Among 13 crystals of three elements, I looked for one with a mean nearest-neighbour distance of 2.697 Å, within 0.030 Å, calculating the mean nearest-neighbour distance with r2SCAN in VASP 6.6.1 for one candidate at a time.

The mean atomic mass is already known for every candidate and is listed below:

```
candidate	structure	mean atomic mass (u)
AlCuAg2	C2/c	76.6
Mn3ZnTe4	P-43m	92.6
K2TiF6	P-3m1	26.7
NiRh2Ge3	P-3m1	80.4
ZrSi3C4	Amm2	27.9
Zn4Cd3O7	Imm2	50.8
KLaO2	R-3m	52.5
TiAl2Ru3	P4/mmm	67.5
MgAg2Pb	P6_3/mmc	111.8
SmGa3Au	I-4m2	111.3
Co3Ni2Si10	C2/m	38.3
AlCu2Pt	R3m	87.3
K5Br2Cl3	C2/m	46.2
```

Among crystals of three elements, a higher mean atomic mass has mostly gone together with a larger mean nearest-neighbour distance in earlier results, and this guided the search.

I began with Co3Ni2Si10, whose mean nearest-neighbour distance came out as 2.288 Å. The result being too low, the next candidate was AlCuAg2, which has a higher mean atomic mass (76.6 u). It gave 2.617 Å. A straight line through the last two results puts the target at a mean atomic mass of about 85.9 u. Of the candidates left, AlCu2Pt comes nearest, at 87.3 u, and it gave 2.495 Å. The value for AlCu2Pt departed from the target rather than approaching it. The mean atomic mass therefore cannot be all that matters, but the search continued. As the value was too low, I moved to SmGa3Au, whose mean atomic mass of 111.3 u is higher. It gave 2.680 Å. The search can stop here, as this crystal matches the target value, 2.697 Å.